Calculations with r2SCAN in the unnamed code are used to determine the strain along [0001] under uniaxial stress at which Cd2SiGeO6 (R3) has a minimum direct gap of 2.78 eV, to within 0.01 eV. Calculations are available only at the following settings: 0, +0.8, +1.6 and +2.4 %.

At 0 %, the initial run returns 2.84 eV. A value that is too high at the very end of the range leaves only one direction open. The search accordingly moves to +1.6 %, where the result is 2.72 eV. From a linear estimate based on the last two runs, the target should lie near +0.80 %. A run at the nearest available setting, +0.8 %, gives 2.78 eV. This result, 2.78 eV at +0.8 %, is within the tolerance, so +0.8 % is the answer.